Tuning the pressure of Al (diamond) by volume per atom

At which volume per atom does the pressure of Al (diamond) reach −0.8 GPa, within 0.2 GPa? revPBE calculations in VASP answer this. No setting other than 24.785, 25.911, 27.038, 28.164 and 29.291 Å³ can be run.

The run at 25.911 Å³ comes first and returns 3.5 GPa. The value so far is too high. Since a smaller volume means a higher pressure, the next setting is 27.038 Å³, which gives 1.5 GPa. A straight line through the last two runs reaches the target near 28.3 Å³. The nearest available setting is 28.164 Å³, which gives −0.1 GPa. The step was in the right direction but fell short. Continuing to 29.291 Å³ gives −1.3 GPa. No setting reaches the target −0.8 GPa within the tolerance. The target lies between the results for the neighbouring settings 28.164 Å³ and 29.291 Å³, and the closer one is 29.291 Å³ with −1.3 GPa. Linear interpolation puts the target at about 28.8 Å³.